## A step-by-step screen of crystals of space group P4/nmm for a wanted longitudinal speed of sound

Here we search among 12 crystals of space group P4/nmm for a crystal with a longitudinal speed of sound of 5.25 km/s, give or take 0.20 km/s. Each candidate is calculated separately with PBEsol in the unnamed code. We can draw on earlier calculations here, since they give the mean nearest-neighbour distance of every candidate. The table that follows summarizes them.

\begin{tabular}{lr}
\hline
candidate & mean nearest-neighbour distance (Å) \\
\hline
TaNbC2 & 2.2123 \\
LaRuC & 2.3961 \\
TiV2N & 2.1032 \\
NaMgP & 2.6906 \\
ZrNbC2 & 2.2313 \\
RuSiGe & 2.4139 \\
ThSO & 2.5652 \\
TaNb & 2.8330 \\
CaCdBiF & 2.6940 \\
ScInN2 & 2.2272 \\
TaCrN & 2.0723 \\
ZrPtGe2 & 2.6905 \\
\hline
\end{tabular}

Earlier work on crystals of space group P4/nmm shows a trend that helps here, since a larger mean nearest-neighbour distance tends to come with a lower longitudinal speed of sound. Following this trend, we can pick the next candidate more sensibly.

For ZrPtGe2, the first candidate, the result is 4.85 km/s.

This is too low, so we next try a crystal with a smaller mean nearest-neighbour distance: ThSO, whose mean nearest-neighbour distance is 2.5652 Å. It gives 5.18 km/s.

So this is the crystal we were looking for, with a result close enough to 5.25 km/s. The search took two runs.